Setting the volume per atom of Si3C (R3m) by varying the biaxial strain in the (0001) plane

We search for the biaxial strain in the (0001) plane at which the volume per atom of Si3C (R3m) equals 15.43 Å³ within 0.05 Å³, using MEAM in LAMMPS. Runs can only be done at -1.2, 0, +1.2 and +2.4 %. Nothing in between is available.

We start at 0 % and obtain 15.28 Å³.

The value so far is too low. Since stretching a crystal usually gives it more volume, the next run moves to +2.4 %, which gives 15.82 Å³.

The linear estimate from the last two runs puts the target near +0.7 %. We run at +1.2 %, the closest setting, and obtain 15.55 Å³.

Between the neighbouring settings 0 % and +1.2 % the result passes 15.43 Å³, yet neither lands within the tolerance. +1.2 % is nearer, at 15.55 Å³. By straight-line interpolation, the target would be reached at about +0.7 %.

The following table summarizes every run so far, in chronological order.

| strain (%) | volume per atom (Å³) |
|---|---|
| 0 | 15.28 |
| 2.4 | 15.82 |
| 1.2 | 15.55 |